# Finding the share of S replaced by Se at which TaMo2SnS8 (P-6m2) reaches a target volume per atom

We determine at what share of S replaced by Se the volume per atom of TaMo2SnS8 (P-6m2) comes to 20.38 Å³ within a tolerance of 0.10 Å³. The calculations are carried out with PBE+D3(BJ) in the unnamed code. Only the settings 0, 37.5, 50, 75 and 100 % are admissible in the runs, which means that the search proceeds over these values alone.

At 50 %, the starting point of the search, the result is 19.99 Å³. This value is too low, and since a single run does not show which way to go, a second run is made at 37.5 %. It gives 19.72 Å³.

The linear estimate from the last two runs places the target at roughly 68 %, so the next run is made at 75 %, the nearest setting available. It gives 20.60 Å³. Since 50 % and 75 % are adjacent settings whose results bracket the target of 20.38 Å³, and neither result falls within the tolerance, the search closes without success. The best available choice is 75 %, at 20.60 Å³, and the straight line joining the two results meets the target at about 66 %.

For reference, all runs are summarized below in the order in which they were made.

| share replaced (%) | volume per atom (Å³) |
|---|---|
| 50 | 19.99 |
| 37.5 | 19.72 |
| 75 | 20.60 |